**Finding the share of As replaced by P at which BeGeAs2 (R3m) reaches a chosen lattice parameter a**

For BeGeAs2 (R3m), we look for the share of As replaced by P that brings the lattice parameter a to 6.64 Å, allowing a tolerance of 0.02 Å. Each run is a calculation with PET-OMat-S in UPET. It is worth stating the constraint explicitly: the only settings available for runs are 0, 25, 50, 75 and 100 %.

The first calculation is done at 50 %. It gives 6.55 Å. We are too low, but one run does not show which direction raises the value. A second run at 0 % gives 6.71 Å. Treating the last two runs as lying on a straight line, the target falls at about 22 %. At 25 %, the nearest available setting, we find 6.63 Å. This is within the tolerance, and the search is complete after three runs.